At which pressure does the lattice parameter a of AlGaInP3 (Cm) come to 13.12 Å, within 0.01 Å? Calculations with GFN1-xTB in tblite answer the question. For this question, the data set offers runs at 0, 1, 2 and 4 GPa and nowhere else.

The search begins at 0 GPa, which gives 13.33 Å. The current value is too high, and pressure usually shortens the lattice parameters. The search therefore continues with 2 GPa, where it finds 13.22 Å. A straight line through the two latest runs hits the target at roughly 3.8 GPa. At 4 GPa, the nearest available setting, the result is 13.12 Å. That matches the target of 13.12 Å within the tolerance, and the search ends after three runs.